Let us find, among 11 crystals of three elements, one whose elastic constant C44 is 12.92 GPa within 3.00 GPa. We calculate the candidates one by one with PBE in the unnamed plane-wave code.

We start from the volume per atom of the candidates, which earlier calculations provide:

\begin{tabular}{lrr}
\hline
candidate & structure & volume per atom (Å³) \\
\hline
YGaN2 & P-4m2 & 14.95 \\
Ga2In3N5 & R3m & 14.33 \\
La2Si2O7 & Fd-3m & 11.60 \\
MgAgP & P-62m & 17.76 \\
Al2AsP & P-4m2 & 22.14 \\
K3Na2Br5 & I4/mmm & 33.97 \\
Zr3Ge3N8 & R-3m & 12.21 \\
Li6BiAs & P4/mmm & 16.67 \\
Bi2SeO2 & I4/mmm & 19.15 \\
KNbO3 & R3m & 13.42 \\
LuAuSn & half-Heusler & 24.61 \\
\hline
\end{tabular}

This trend holds for crystals of three elements in earlier results: a larger volume per atom mostly comes with a lower elastic constant C44. It helps us decide which candidate to try.

Starting with YGaN2, we get 32.40 GPa. Since the result exceeds the target, the next candidate has a larger volume per atom. This is Bi2SeO2 (19.15 Å³), which gives 7.85 GPa. The last two results define a straight line that meets the target at a volume per atom of around 18.28 Å³. The nearest remaining crystal is MgAgP (17.76 Å³), which gives 11.78 GPa. That matches the target of 12.92 GPa, so the search ends with this crystal.